The elastic constant C11 across crystals with the half-Heusler structure that contain silicon and the search for a desired value

Which of 11 crystals with the half-Heusler structure that contain silicon attains an elastic constant C11 of 266 GPa, within a tolerance of 6 GPa? Candidates are calculated in turn, at the SevenNet-l3i5 level in SevenNet.

From earlier work, the mean nearest-neighbour distance is available for each of the candidates, and is collected in the following table.

| candidate | mean nearest-neighbour distance (Å) |
|---|---|
| NbCoSi | 2.4529 |
| LiPtSi | 2.4806 |
| PtIrSi | 2.4681 |
| RuMoSi | 2.5023 |
| TiCoSi | 2.4007 |
| PtSiPb | 2.7727 |
| RuSiGe | 2.5101 |
| VCoSi | 2.3589 |
| TaCoSi | 2.4502 |
| VRuSi | 2.4625 |
| NiPdSi | 2.4088 |

Which candidate to try is decided with reference to crystals with the half-Heusler structure that contain silicon, for which earlier work shows that a larger mean nearest-neighbour distance is mostly accompanied by a lower elastic constant C11.

The calculation for RuSiGe, the first candidate, yields 138 GPa.

This is too low, so a crystal with a smaller mean nearest-neighbour distance is taken next: VCoSi, whose mean nearest-neighbour distance is 2.3589 Å. It gives 271 GPa.

This is the crystal that was sought, and the search ends after two runs.